**Finding the strain along [110] under uniaxial stress that gives ZrO2 (P4_2/nmc) the wanted volume per atom**

I looked for the strain along [110] under uniaxial stress at which ZrO2 (P4_2/nmc) has a volume per atom of 11.23 Å³, within 0.01 Å³. The runs used PBEsol in Quantum ESPRESSO. We can only run it at 0, +1, +2 and +3 %.

First I tried 0 %. The result was 11.09 Å³. We are too low at this point. It is known that stretching a crystal usually gives it more volume. That points to +1 %, which gives 11.16 Å³. A linear estimate from the last two runs puts the target near +2.0 %. I used +2 %, the closest setting available. The result was 11.23 Å³. This lies within the tolerance of the target. The search took three runs.

This table sums up the runs above, in order.

| strain (%) | volume per atom (Å³) |
|---|---|
| 0 | 11.09 |
| 1 | 11.16 |
| 2 | 11.23 |